Our question concerns TiO2 (P6_3/mmc): which share of Ti replaced by Sn yields a lattice parameter a of 5.9379 Å within 0.0200 Å? We proceed by running PBEsol calculations in Quantum ESPRESSO. Since calculations could be done at 0, 25, 50, 75 and 100 % only, the question must be answered among these values.

The search opens with a run at 100 %, which gives 6.2540 Å. Starting from the end of the range gave a value that was too high. That leaves settings on one side only. With 75 % the result is 6.1709 Å. A linear estimate based on the last two results gives about 5 %. The closest setting available is 0 %, and there the result is 5.8986 Å. Since the target falls between the values at 0 % and 75 %, we try 50 %, which lies in between, and obtain 6.0854 Å. The target is bracketed by 0 % and 50 %, so we run at 25 % next and find 5.9879 Å. No available setting meets the tolerance. The neighbouring settings 0 % and 25 % bracket 5.9379 Å, yet both miss it. 0 % comes closest, with 5.8986 Å, and linear interpolation puts the target at roughly 11 %.

All of the calculations mentioned so far appear below, listed in the order in which they were run.

```
share replaced (%)   a (Å)
100                 6.2540
75                  6.1709
0                   5.8986
50                  6.0854
25                  5.9879
```